### Screening crystals of space group P-6m2 for a target mean nearest-neighbour distance

For 12 crystals of space group P-6m2 I look for a mean nearest-neighbour distance of 2.21 Å, allowing 0.03 Å. The mean nearest-neighbour distance is calculated in MACE 0.3.16 with MACE-MPA-0, one candidate after another. I list the candidates with their mean atomic mass, which is known in advance.

| candidate | mean atomic mass (u) |
|---|---|
| Cu7Ag | 69.09 |
| ZnBeS2 | 34.63 |
| Zn3BiAs2P | 83.71 |
| HfCo6Si3Ge3 | 64.17 |
| Cu3Ag3Sn2 | 93.96 |
| Y4P2Te3 | 88.93 |
| Al2CdSnO6 | 38.11 |
| Mn2CdTe3 | 100.85 |
| ScTaNO | 63.98 |
| InSbS2 | 75.17 |
| Zn3Ag | 76.00 |
| ScGaIn2Te6 | 110.99 |

I choose candidates with the help of earlier results for crystals of space group P-6m2: in these, the mean atomic mass and the mean nearest-neighbour distance mostly rise together, so a higher mean atomic mass points to a larger mean nearest-neighbour distance. The first candidate is ScGaIn2Te6, and its mean nearest-neighbour distance comes out as 2.87 Å. To bring the value down I take ScTaNO, whose mean atomic mass of 63.98 u is lower. It yields 2.19 Å. This is the crystal I was looking for.